The mean nearest-neighbour distance of BaTiO3 (Amm2) is to be brought to 2.0516 Å, within 0.0009 Å, by choosing the shear strain between [100] and [001]. r2SCAN calculations in the unnamed plane-wave code are used. Calculations are available only at 0, +1.12, +2.25 and +3.38 %.

A first calculation at 0 % yields 2.0637 Å.

A result that is too high at an extreme setting leaves settings on one side only. The search therefore continued with +1.12 %. This run gave 2.0513 Å.

This is close enough to the target. The search took two runs in all.

An interpolation between the runs places exactly 2.0516 Å at about +1.09 %.